I look for a mean nearest-neighbour distance of 2.4915 Å, within 0.0100 Å, among 8 crystals of space group P-42m that contain tin. Each candidate is calculated separately with GFN1-xTB in tblite 0.8.0. Known mean atomic mass for all candidates:

```
candidate   mean atomic mass (u)
Si14GeSn                   36.53
Si6SnPb                    61.80
Si6SnC                     37.40
Si2Ge5Sn                   67.25
TiSi2Ge4Sn                 64.16
Si6GeSn                    44.98
Si5Sn2C                    48.73
GeSnC14                    22.47
```

Among crystals of space group P-42m that contain tin, a higher mean atomic mass has mostly gone with a larger mean nearest-neighbour distance in earlier results. This guides my choice. The first calculation, for TiSi2Ge4Sn, gives 2.4762 Å. Too low a result was obtained, and the next candidate, Si2Ge5Sn, was picked for its higher mean atomic mass of 67.25 u. Its result is 2.4887 Å. This is the crystal I was looking for.